### Search over share of Os replaced by Co for a target density in Os (hcp)

Goal: find the share of Os replaced by Co at which the density of Os (hcp) reaches 20.5 g/cm³, within 0.6 g/cm³. Calculations with PET-OMat-S in UPET are used to answer this. We can run at 0, 16.7, 66.7, 83.3 and 100 %, with nothing in between.

The search starts at 100 %, which gives 9.1 g/cm³.

Since the opening run already used the extreme setting and fell short, the search can only move one way from here. Running 83.3 % next: 12.0 g/cm³.

Fitting a straight line to the last pair of runs points to about 34 %. At 16.7 %, the nearest setting on offer, the result is 20.3 g/cm³.

This meets the tolerance. Search finished.